For WMo3Se8 (P-6m2), the strain along [1-100] under uniaxial stress giving a mean nearest-neighbour distance of 2.5260 Å (within 0.0001 Å) is determined by PET-MAD-S 1.6+D3(BJ) calculations in UPET. The available settings are limited to -1, -0.5, 0, +0.5 and +1 %.

A first run at 0 % gives 2.5256 Å. The current value is too low, and stretching a crystal usually moves its atoms apart. The search therefore moves to +0.5 %, which yields 2.5257 Å. The last step went the right way but not far enough, so +1 % is next. It gives 2.5260 Å. With the target of 2.5260 Å met within tolerance, no further run is needed. The search took three runs.